Our aim is an energy above the undeformed crystal of 5.3 meV/atom for ScAl3 (Cu3Au type), within 0.4 meV/atom. The setting to vary is the uniaxial strain along z, and each run is an LDA calculation in the unnamed code. Runs can be done at +0.6, +1.2, +1.8, +2.4 and +3 %, but not at any setting in between or beyond.

Our starting point is +1.2 %, which gives 1.4 meV/atom.

So far the value is too low. Since the energy rises as the crystal is deformed further, the next setting to try is +2.4 %, which gives 5.6 meV/atom. That is close enough to the target of 5.3 meV/atom, so the search ends after two runs.